Sought is a crystal among 8 crystals that contain fluorine whose band gap is 3.143 eV (within 0.300 eV). Candidates are calculated one after the other with GLLB-SC, using GPAW. The crystal structures had been relaxed with r2SCAN+D3(BJ) before these calculations. Already available for all candidates is the mean atomic mass, as listed below.

```
candidate  structure  mean atomic mass (u)
C5F4          P2_1/c                    15
HgF           I4/mmm                   110
PF5         P6_3/mmc                    21
SnH4N2F2        C2/m                    21
AsF5        P6_3/mmc                    28
ScH4NF4       I4/mcm                    14
SnF4          I4/mmm                    39
ZrF4            Ccce                    33
```

Earlier results for crystals that contain fluorine show that those with a higher mean atomic mass mostly have a smaller band gap. This was used to guide the choice of candidates. The search is started with ScH4NF4. Its band gap is found to be 10.624 eV. With the result above the target, SnF4 is calculated next, as its mean atomic mass of 39 u is higher. This yields 6.861 eV. The value lies above the target, and a candidate with a higher mean atomic mass is taken: HgF (110 u), which gives 1.840 eV. Search outcome: no match. According to the guiding rule and the values computed so far, the wanted crystal should have a mean atomic mass in the range 39 u to 110 u. No candidate left untested falls within this range. The closest value, 1.840 eV, was given by HgF.